## A target formation energy and where to find it among crystals of space group Imm2

Here 11 crystals of space group Imm2 are checked one at a time for a formation energy of -0.555 eV/atom, to within 0.050 eV/atom, using MACE-MPA-0 in MACE.

Earlier calculations give the mean nearest-neighbour distance for each candidate:

```
candidate   mean nearest-neighbour distance (Å)
PdRh7Mo                                    2.67
ZrHfTiN3                                   2.21
HfTaWC3                                    2.23
Zn2Hg2PbS5                                 2.47
GaIn2Sb2As                                 2.71
In3AsP2                                    2.60
AlIn4Sb3P2                                 2.67
ZrTiNbN3                                   2.18
NbVN2                                      2.14
Ga5Sb4As                                   2.61
Zn3TeO2                                    2.13
```

Earlier results for crystals of space group Imm2 show that those with a larger mean nearest-neighbour distance mostly have a higher formation energy. We use this to choose the next candidate.

For NbVN2, the first candidate, the calculation gives -0.920 eV/atom. That is too low, so next is a crystal with a larger mean nearest-neighbour distance. This is HfTaWC3, at 2.23 Å, and it gives -0.556 eV/atom. This is the crystal we were looking for, so the search stops here.